## Search among iodine-doped crystals for a specified substitution energy

The task is to find, among 8 iodine-doped crystals, one whose substitution energy equals 0.74 eV within 0.04 eV. Each candidate is calculated in turn with UPET 0.3.1 at the PET-OMat-S level.

Values of the distance to the site's neighbours are available for all candidates from earlier calculations. They are set out in the following table.

| candidate | crystal structure | defect | mean distance to neighbours (Å) |
|---|---|---|---|
| Cd5Te2SeS2 | R3m | I-doped, cell of 30 atoms | 3.127 |
| GeSb2Te4 | R3m | I-doped, cell of 28 atoms | 3.216 |
| MgTe | wurtzite | I-doped, cell of 36 atoms | 3.052 |
| Hg3Te2Se | I-4m2 | I-doped, cell of 30 atoms | 3.230 |
| GeBi2Te4 | – | I-doped, sheet, cell of 28 atoms | 3.278 |
| MgHgTeSe | R3m | I-doped, cell of 32 atoms | 3.101 |
| GaCuSeS | Cc | I-doped, +0.75% biaxial strain in the (001) plane, cell of 32 atoms | 2.759 |
| GaSe | – | I-doped, sheet, cell of 36 atoms | 2.833 |

Among iodine-doped crystals, those with a larger distance to the site's neighbours have mostly been found to have a lower substitution energy. The choice is guided accordingly.

The search is begun with I-doped GeBi2Te4, for which -0.14 eV is obtained. The value falls short of the target. Next, I-doped MgTe is chosen for its smaller distance to the site's neighbours (3.052 Å), and 0.64 eV is obtained. As the value lies below the target, I-doped GaSe is selected, having a smaller distance to the site's neighbours of 2.833 Å. It gives 0.76 eV. Accordingly, I-doped GaSe is the crystal sought, its value of 0.76 eV meeting the target of 0.74 eV.